For HgCl (I4/mmm), we search for the biaxial strain in the (100) plane that brings the band gap to 2.689 eV, within 0.005 eV. Each run uses r2SCAN in VASP. The crystal structures come from an earlier relaxation with r2SCAN+D3(BJ). The available runs use -2, -1, 0, +1 and +2 %, and nothing lies in between.

The first run, at 0 %, gives 2.675 eV. Too low, and with only one run we cannot yet choose a direction. At +2 %, the second run yields 2.602 eV. Since the value moves away from the target, the search continues on the other side at -1 % and finds 2.688 eV. This meets the target of 2.689 eV within the tolerance, after three runs in total.

The following table collects all the runs from this section in the order of calculation.

```
strain (%)	band gap (eV)
0	2.675
2	2.602
-1	2.688
```